Screening sheets that contain molybdenum for a target ionisation energy

To find an ionisation energy of 5.9 eV within 0.1 eV among 12 sheets that contain molybdenum, candidates are calculated one at a time with LDA in SIESTA.

Values of band gap for all candidates, taken from earlier calculations, are as follows.

| candidate | form | band gap (eV) |
|---|---|---|
| Mo2SeS3 | 2 layers | 1.2 |
| MoSe2 | turned 180°, Se over a hollow | 1.2 |
| WMoSe2S2 | single layer | 1.7 |
| MoS2 | parallel, S over S | 1.6 |
| ZrMo2O8 | single layer | 3.1 |
| W2MoSe6 | single layer | 1.6 |
| WMoS4 | 3 layers | 0.9 |
| WMoSe4 | 3 layers | 1.0 |
| Mo2Se3S | 2 layers | 0.9 |
| MoTe4Br | 2 layers | 0.8 |
| W2MoTe6 | single layer | 1.2 |
| NbReMo2S8 | single layer | 1.7 |

Since earlier results for sheets that contain molybdenum show that a larger band gap mostly goes with a higher ionisation energy, the choice follows this trend. For the first candidate, NbReMo2S8, the ionisation energy is 6.1 eV. A smaller band gap should lower the result, so MoS2 (1.6 eV) is calculated next, giving 6.0 eV. This result is within tolerance of the target, so this is the crystal sought.